This search aimed to find the biaxial strain in the (0001) plane that brings the electronic permittivity of SiC (P6_3mc) to 7.21, within 0.01. All runs used PBEsol in the unnamed plane-wave code. Only the settings 0, +1, +2 and +3 % were available for the runs.

At 0 %, the first calculation gave 7.16.

After the first run at the end of the range gave too low a value, the only settings left were on one side of it. We ran +1 % next. The result was 7.21.

The value was within the tolerance, so we stopped after two runs.